Target for this search: a density of 4.007 g/cm³ for TiO2 (I4_1/amd), within 0.008 g/cm³, set by choosing the pressure. The runs are done with Buckingham in LAMMPS 22 Jul 2025. The available settings are 0, 2.5, 5 and 7.5 GPa, and runs at settings in between are not possible.

The first run, at 0 GPa, gives 3.900 g/cm³. The value so far is too low. Because pressure raises the density, the next run uses 5 GPa, which gives 4.013 g/cm³. The target is reached at 5 GPa, with 4.013 g/cm³. In total, two runs were needed. By interpolation, the value would be exactly 4.007 g/cm³ at about 4.73 GPa.